We want to know at which biaxial strain in the (0001) plane the mean nearest-neighbour distance of CsRbCl2 (P-3m1) reaches 3.4300 Å, within 0.0030 Å. We answer this with MACE-MPA-0 calculations in MACE. Runs are available at 0, +1, +2 and +3 % and at no other settings.

At 0 %, the starting point, the calculation yields 3.3946 Å.

The value obtained so far is too low. Since stretching a crystal usually moves its atoms apart, the next run uses +2 %, which gives 3.4284 Å.

That is within the tolerance, and the search stops here, after two runs in total.